# Which share of Ir replaced by Pd yields the wanted lattice parameter b for LiIr3 (Imm2)

The lattice parameter b of LiIr3 (Imm2) should come to 8.744 Å, within 0.005 Å. The share of Ir replaced by Pd that achieves this is sought with PET-OMat-S in UPET. Runs are possible only at 0, 3.7, 6.67 and 16.67 %.

Run one: 16.67 %, giving 8.816 Å. Already at an end of the range, the first run gave a value that is too high. That leaves settings on one side only. Next is 3.7 %, which gives 8.730 Å. The last two results, joined by a straight line, point to about 5.8 %. At 6.67 %, the closest setting, the value is 8.747 Å. Here the search ends, since the result is within the tolerance.